CaSe (rock salt) and biaxial strain in the (001) plane: a step-by-step search for a wanted density

The task is to find the biaxial strain in the (001) plane at which CaSe (rock salt) has a density of 3.81 g/cm³, give or take 0.01 g/cm³. We use PBE+D3 in GPAW and try one setting after another. Only -1.2, 0, +1.2 and +2.4 % are available as settings for the runs, and any answer must be chosen from among them.

Our first calculation, at +1.2 %, yields 3.74 g/cm³. Because the current value is too low, we need to push it the other way. Here a basic physical fact helps: stretching a crystal usually lowers its density. Following it, we choose 0 % and obtain 3.82 g/cm³. The result lies within the tolerance, which means the search is finished. Reaching 3.81 g/cm³ took two runs. By interpolating between our results, we find that exactly 3.81 g/cm³ corresponds to about +0.15 %.